Which of 10 crystals of four elements has a Debye temperature of 472 K, within 20 K? To find out, we calculate the Debye temperature for one candidate after another with PET-OMat-S in UPET 0.3.1. From previous calculations we already know the mean nearest-neighbour distance of each candidate. These values are listed here.

| candidate | mean nearest-neighbour distance (Å) |
|---|---|
| TaNb3VN5 (Cm) | 2.17 |
| AlGa3Sb2P6 (P1) | 2.43 |
| Ti2NbCN2 (I4mm) | 2.12 |
| Hf2TiCrN4 (P2/m) | 2.17 |
| Al5GaSb3As3 (P3m1) | 2.55 |
| NaScNi4Si2 (P-6m2) | 2.44 |
| CuAuSnBi (P3m1) | 2.73 |
| Hf2Nb2VN5 (I4/mmm) | 2.15 |
| Zr2Hf3C4N (Cm) | 2.31 |
| CoNi2Si2Ge (Pm) | 2.35 |

Since earlier results for crystals of four elements show that those with a larger mean nearest-neighbour distance mostly have a lower Debye temperature, we let the mean nearest-neighbour distance guide which candidate comes next.

A first calculation for Ti2NbCN2 gives a Debye temperature of 778 K.

The target lies below this value. The next crystal should have a larger mean nearest-neighbour distance, and NaScNi4Si2, at 2.44 Å, is chosen. Its result is 386 K.

A straight line through the last two results puts the target at a mean nearest-neighbour distance of about 2.37 Å. Of the remaining candidates, CoNi2Si2Ge comes nearest with 2.35 Å, and it gives 430 K.

A linear estimate based on the last two results points to a mean nearest-neighbour distance of about 2.26 Å. Among the candidates still open, Zr2Hf3C4N (2.31 Å) is nearest, giving 575 K.

The search ends here without a match. Going by the results so far and the rule that guided the search, the crystal we are after should have a mean nearest-neighbour distance between 2.31 Å and 2.35 Å, but none of the candidates we have not yet tried falls in that range. The closest result came from CoNi2Si2Ge, at 430 K.